Target: a uniaxial stress of 0.299 GPa ± 0.040 GPa for K2SiF6 (Fm-3m). Setting varied: strain along [001] under uniaxial stress. Method: PBE, run in VASP. Runs are possible only at the following settings: -1.6, -0.8, +0.8 and +1.6 %.

Starting at +1.6 %, the result is 0.374 GPa.

The result so far is too high. As more stretching needs more tensile stress, the search moves to +0.8 %, which yields 0.189 GPa.

Result: no setting qualifies. The neighbours +0.8 % and +1.6 % bracket 0.299 GPa without reaching the tolerance. +1.6 % is nearer, with 0.374 GPa. On a straight line between them, 0.299 GPa is reached at about +1.28 %.